## Searching point defects in crystals that contain oxygen for a target change in volume per atom

Which of 11 point defects in crystals that contain oxygen has a change in volume per atom of 1.5 %, within 0.2 %? I calculate the change in volume per atom with PET-OMat-S in UPET, one candidate at a time. I list below the distance to the site's neighbours of each candidate, as known from earlier calculations.

```
candidate  crystal structure                                          defect  mean distance to neighbours (Å)
SnSiO4                  Cmmm  3.12% N, +3% biaxial strain in the (010) plane                           2.0753
MgZnCd2O4               P3m1                      In-doped, cell of 32 atoms                           2.1044
Al2O3                   C2/m                      Si-doped, cell of 30 atoms                           1.6658
ScZnInO4                 R3m                      Ge-doped, cell of 28 atoms                           2.0320
EuTiO3                I4/mcm                                         16.7% N                           1.9422
ZnWO4                   P2/c                                         6.25% N                           2.0697
Mg4ZnO5                 Immm                      In-doped, cell of 50 atoms                           2.2100
Li2NbBiO6                 R3                      Hf-doped, cell of 40 atoms                           2.1048
Ta2O5                   Pmmn                                          25% Zr                           2.0996
TiO2                I4_1/amd                       P-doped, cell of 30 atoms                           1.7410
Cu2O                   Pn-3m                      Ni-doped, cell of 24 atoms                           1.9096
```

In earlier results for point defects in crystals that contain oxygen, the change in volume per atom mostly rises with the distance to the site's neighbours, so a larger distance to the site's neighbours points to a larger change in volume per atom. I picked candidates on that basis.

The first candidate is Ge-doped ScZnInO4, with a change in volume per atom of -1.7 %.

Since the value is below the target, I choose Hf-doped Li2NbBiO6, whose distance to the site's neighbours is larger at 2.1048 Å. Its result is 1.0 %.

To bring the value up, I pick In-doped Mg4ZnO5, with a larger distance to the site's neighbours (2.2100 Å), and get 2.3 %.

I am ending the search without a match. From the results so far and the rule that guided the search, the crystal I want should have a distance to the site's neighbours between 2.1048 Å and 2.2100 Å, but none of the untried candidates falls in that range. The closest result was that of Hf-doped Li2NbBiO6, at 1.0 %.